A scan over the biaxial strain in the (001) plane to reach a wanted density for ZrSnPb2O6 (Pmm2)

This search asks which biaxial strain in the (001) plane gives ZrSnPb2O6 (Pmm2) a density of 8.075 g/cm³, within 0.010 g/cm³. The calculations are done with SevenNet-l3i5+D3(BJ) in SevenNet. Runs can be done at -1, 0, +1 and +2 %, but not at any setting in between or beyond.

Our starting point is 0 %, which gives 8.266 g/cm³.
So far the value is too high. Since stretching a crystal usually lowers its density, the next setting to try is +1 %, which gives 8.170 g/cm³.
A straight line through the last two runs reaches the target at about +2.0 %. The nearest available setting is +2 %, which gives 8.076 g/cm³.
That is close enough to the target of 8.075 g/cm³, so the search ends after three runs.

The table below lists every run described above, in the order in which they were made.

| strain (%) | density (g/cm³) |
|---|---|
| 0 | 8.266 |
| 1 | 8.170 |
| 2 | 8.076 |